## Finding the biaxial strain in the (001) plane that gives Mg4TeO7 (F-43m) a chosen density

The aim is to find the biaxial strain in the (001) plane at which Mg4TeO7 (F-43m) has a density of 3.520 g/cm³, within 0.005 g/cm³. Each run is a PET-OMat-S calculation in UPET. Runs can only be done at -3.6, -2.4, -1.2 and 0 %.

The first run, at 0 %, gives 3.426 g/cm³.

So far the result is too low. It is known that stretching a crystal usually lowers its density. This points to −2.4 % as the next setting, which gives 3.486 g/cm³.

A straight line through the last two runs reaches the target at about −3.8 %. The nearest available setting is −3.6 %, which gives 3.522 g/cm³.

That meets the target within the tolerance, so the search finishes with three runs.